This search looks for the biaxial strain in the (001) plane that gives ZnCd2Hg3Te3S3 (Cm) a strain normal to the plane of -0.470 %, allowing 0.080 %. All runs are done in LAMMPS with Stillinger-Weber. Only the settings -1, -0.5, +0.5 and +1 % are accessible to the calculations.

Starting point: +1 %, with a result of -0.838 %.

The current value is too low. Since a crystal that is stretched in a plane usually gets thinner across it, the next run moves to +0.5 %, which gives -0.421 %.

The target is met at +0.5 %, with -0.421 %, after two runs.